Bulk modulus among crystals of space group P3m1

The question addressed here is which of 11 crystals of space group P3m1 has a bulk modulus of 49.9 GPa, within 5.0 GPa. The bulk modulus is calculated for one candidate at a time with LDA in the unnamed plane-wave code. The mean nearest-neighbour distances of the candidates are known from previous calculations and are given below.

| candidate | mean nearest-neighbour distance (Å) |
|---|---|
| Zn5CdO6 | 1.953 |
| Ga2AsP | 2.361 |
| Cd6TeSe3S2 | 2.562 |
| InAlN2 | 1.955 |
| Zn5CdTe6 | 2.611 |
| Zn5CdS6 | 2.307 |
| Zn5CdSe6 | 2.426 |
| Zn6TeSe3S2 | 2.369 |
| AlGa2N3 | 1.904 |
| ScGa2N3 | 1.959 |
| CaZnO2 | 1.996 |

In crystals of space group P3m1, a larger mean nearest-neighbour distance has usually been associated with a lower bulk modulus. This observation, limited to crystals of space group P3m1, guides the order in which candidates are examined.

The first calculation concerns CaZnO2 and yields a bulk modulus of 109.4 GPa. This result is too high, so a crystal with a larger mean nearest-neighbour distance is taken next: Zn5CdS6, whose mean nearest-neighbour distance is 2.307 Å. It gives 81.6 GPa. Since the value exceeds the target, the search turns to a crystal with a larger mean nearest-neighbour distance, namely Zn5CdSe6 (2.426 Å). The result is 68.0 GPa. A linear estimate based on the last two calculations gives a mean nearest-neighbour distance of approximately 2.584 Å. The search continues with Cd6TeSe3S2, whose mean nearest-neighbour distance of 2.562 Å is the nearest available, and obtains 57.5 GPa. The value lies above the target. The next candidate is therefore Zn5CdTe6, with a larger mean nearest-neighbour distance of 2.611 Å, and its calculation yields 52.9 GPa. This crystal is therefore the one sought, and the search concludes.